Candidates from a set of 14 crystals that contain niobium are calculated in turn, with SevenNet-0 in SevenNet, until one has a mean nearest-neighbour distance within 0.02 Å of 2.06 Å.

Listed below is the mean atomic mass, already available, for each candidate.

```
candidate   structure  mean atomic mass (u)
Zr2HfNbO8          Cm                  48.5
TaNbMoP3           R3                  77.1
Ba2YNbO6        Fm-3m                  55.2
Ta3NbO10         Pmm2                  56.8
TaNbAl2Se8       C2/m                  80.0
Nb2VSbO10          Pm                  37.0
NbGaO4           P2/c                  37.8
ScNb2VB4         Amm2                  40.6
Sc2Nb2AgAu         Cm                  96.8
LiNbO3           R-3c                  29.6
Ba3Nb2CdO9      P-3m1                  56.9
ZrNb3N4         Pm-3m                  53.2
NbBiO4           Cmmm                  61.0
ZrNb3N4         P-6m2                  53.2
```

In earlier results for crystals that contain niobium, the mean atomic mass and the mean nearest-neighbour distance mostly rise together: a higher mean atomic mass comes with a larger mean nearest-neighbour distance. The search uses this. The first candidate is TaNbMoP3. Its mean nearest-neighbour distance comes out as 2.51 Å. A value above the target calls for a lower mean atomic mass. The choice is Zr2HfNbO8, whose mean atomic mass is 48.5 u, and its result is 2.06 Å. This crystal is the one sought, and the search ends.